On finding a specified volume per atom among crystals of space group C2/c that contain selenium

The question is which of 8 crystals of space group C2/c that contain selenium has a volume per atom of 28.709 Å³, within 0.300 Å³. The volume per atom is calculated for one candidate at a time with r2SCAN in VASP 6.6.1.

The table below gives the known mean atomic mass of every candidate.

| candidate | mean atomic mass (u) |
|---|---|
| Pb3TeSe2 | 151.19 |
| LiNbSe3 | 67.35 |
| Na3BSeS2 | 31.84 |
| Mg2SeS | 39.91 |
| LaNbSe4 | 91.28 |
| Na3BSe3 | 45.24 |
| Sn3TeSe2 | 106.95 |
| Ge3TeSe2 | 83.91 |

Earlier results for crystals of space group C2/c that contain selenium show that those with a higher mean atomic mass mostly have a larger volume per atom. This guides the choice of the next candidate.

For Ge3TeSe2, the first candidate, the calculation gives 23.817 Å³.

Since the value is too low, the search moves to a higher mean atomic mass and takes Sn3TeSe2 (106.95 u), which yields 28.911 Å³.

The crystal thus meets the target of 28.709 Å³, and no further candidate is examined.